## Search over thickness of a film with (100) faces for the target ionisation energy of ZrSO (P4/nmm)

The goal is the thickness of a film with (100) faces that brings the ionisation energy of ZrSO (P4/nmm) to 6.15 eV, with a tolerance of 0.01 eV. The runs use r2SCAN+D3(BJ) in the unnamed plane-wave code. For this question, the workflow performs runs at 3.6, 9, 14.4 and 19.9 Å and at no intermediate setting.

Starting at 19.9 Å, the calculation gives 6.09 eV.

The opening run at the extreme setting falls short of the target. This leaves settings on one side only, and 9 Å comes next, with a result of 6.15 eV.

With the result inside the tolerance around the target of 6.15 eV, the search finishes after two runs.